This report tracks a search: we vary the pressure for Na4IrO4 (I4/m) until its maximum zone-centre phonon frequency without LO shift reaches 747 cm⁻¹ within 3 cm⁻¹, calculating with PET-OMAD-S in UPET 0.3.1. At present the workflow accepts just the settings 0, 5, 10 and 15 GPa.

We start at 5 GPa and get 720 cm⁻¹. Too low so far. To learn which way to go, we add a run at 0 GPa, which gives 701 cm⁻¹. A linear estimate from the last two runs puts the target near 12.1 GPa. We run the nearest available setting, 10 GPa, and get 746 cm⁻¹. This lies within the tolerance, and the search closes after three runs.